# Identification of a crystal with a prescribed electronic permittivity among crystals of space group Pnma that contain oxygen

To identify which of 15 crystals of space group Pnma that contain oxygen reaches an electronic permittivity of 3.6 within 0.1, the electronic permittivity is calculated candidate by candidate with PBEsol as implemented in VASP 6.6.1. The following table lists the candidates together with their minimum direct gap, taken from earlier calculations.

```
candidate  minimum direct gap (eV)
Li2HIO                         4.4
NaNbO3                         2.0
YHO2                           4.9
SrHfO3                         4.2
LiScO2                         4.3
SrZrO3                         3.8
BaCO3                          4.4
AlHO2                          5.9
ScHO2                          4.7
YGaO3                          4.0
CaTiO3                         2.4
NaSbO3                         1.5
ZnSiO3                         3.7
LiClO3                         4.8
PbCO3                          3.3
```

Earlier results indicate that, within crystals of space group Pnma that contain oxygen, the electronic permittivity mostly falls as the minimum direct gap rises: those with a larger minimum direct gap have a lower electronic permittivity. The search was directed on this basis. The first crystal examined is ZnSiO3, and its electronic permittivity is 4.1. To lower the result, a crystal with a larger minimum direct gap is selected: SrHfO3 (4.2 eV). Its calculation yields 4.4. For SrHfO3, the result departs from the target rather than approaching it, which shows that the minimum direct gap does not fully determine the outcome. The search proceeds. To lower the result, a crystal with a larger minimum direct gap is selected: YHO2 (4.9 eV). Its calculation yields 3.6. The target of 3.6 is reached within the tolerance, and the search was completed after three runs with this crystal.